Tuning the ionisation energy of GaSb (zinc blende): a search over thickness of a film with (110) faces

This entry records a search for the thickness of a film with (110) faces that brings the ionisation energy of GaSb (zinc blende) to 4.35 eV, with a tolerance of 0.01 eV. Each run uses PBE in SIESTA. Calculations are available only at 4.4, 8.8, 13.2 and 17.6 Å.

At 8.8 Å, the first calculation gives 4.43 eV.
The value is above the target. One run alone does not indicate the direction, so a second is made at 17.6 Å, giving 4.35 eV.
As this is within the tolerance around the target, the search ends.